The runs below seek the isotropic strain at which Rh (fcc) has a shortest interatomic distance of 2.632 Å, within 0.004 Å. All of them were carried out with r2SCAN in the unnamed code. Runs can be carried out at -3, -2.5, -2, -1.5, -1, -0.5 and 0 % and at no other settings.

Starting at 0 %, the value obtained is 2.688 Å. The result up to here was too high. Given that stretching the lattice lengthens the bonds, the appropriate next setting was -1 %, and it gave 2.661 Å.

A linear estimate from the last two runs places the target near -2.07 %, so the next run is made at the nearest available setting, -2 %. It yields 2.634 Å. As this lies within the tolerance of the target, the search ended at this point.